The task is to find the shear strain between [110] and [001] that gives V3Ge (Pm-3n) a density of states near the Fermi level of 1.402 states/eV per atom within 0.005 states/eV per atom. Each run is an r2SCAN calculation in the unnamed code. The set of possible settings is fixed: 0, +1.8, +3.6 and +5.4 %.

A first calculation at 0 % returns 1.413 states/eV per atom. The opening run was at the limit of the settings and gave too high a value. All other settings are therefore on the same side, and +3.6 % came next. It returned 1.357 states/eV per atom. The results at 0 % and +3.6 % fall on either side of the target, so +1.8 % was chosen between them. It gives 1.401 states/eV per atom. This is close enough to 1.402 states/eV per atom, and the search ends after three runs.